# Which of the crystals that contain carbon has the wanted elastic constant C11

An elastic constant C11 of 511.59 GPa, within 10.00 GPa, is wanted from one of 17 crystals that contain carbon. Calculations with PBEsol in the unnamed code test the candidates one after another.

Earlier calculations give the volume per atom of each candidate:

| candidate | volume per atom (Å³) |
|---|---|
| NbVCO (P3m1) | 9.9 |
| Ti2VC2N (I4mm) | 9.3 |
| Mn6AlCuC2 (P4/mmm) | 10.7 |
| TiNb2C3 (P-3m1) | 10.7 |
| ZrVC2 (P-6m2) | 12.7 |
| Zr3Mo3C2N4 (P-3m1) | 11.4 |
| HfMoC (R3m) | 13.9 |
| Zr2RuC (P6_3/mmc) | 15.2 |
| ZrV2C3 (I4/mmm) | 10.2 |
| VWC (I-4m2) | 11.6 |
| Al2GeC (P6_3/mmc) | 13.1 |
| Zr2HfCN2 (P-3m1) | 12.0 |
| Zr2VC3 (P-3m1) | 11.3 |
| Hf2TiCN2 (P-3m1) | 11.0 |
| Ti3SnC (Pm-3m) | 14.8 |
| Ta2GaC (R3m) | 14.0 |
| Ta3VC2 (P3m1) | 12.9 |

In crystals that contain carbon, a larger volume per atom tends to come with a lower elastic constant C11. Earlier results show this, and it steers the next pick.

The first candidate is Ti2VC2N. Its elastic constant C11 comes out as 579.71 GPa. That is too high. So we take a crystal with a larger volume per atom: ZrV2C3, at 10.2 Å³. It gives 502.88 GPa. The target was 511.59 GPa, and this crystal meets it. We stop after two runs.